### Finding the biaxial strain in the (0001) plane that gives SiC (P3m1) a target density

This search looks for the biaxial strain in the (0001) plane that brings the density of SiC (P3m1) to 3.29 g/cm³, to within 0.01 g/cm³, using PBEsol calculations in VASP. The set of permitted settings is limited to -2.4, -1.2, 0, +1.2 and +2.4 %.

The first run, at 0 %, gives 3.22 g/cm³. -2.4 % is chosen next because the value is too low and stretching a crystal usually lowers its density. The calculation returns 3.36 g/cm³. From the last two runs, a linear estimate places the target at about -1.2 %. At -1.2 %, the nearest setting available, the result is 3.29 g/cm³. With this result inside the tolerance, the workflow finishes after three runs.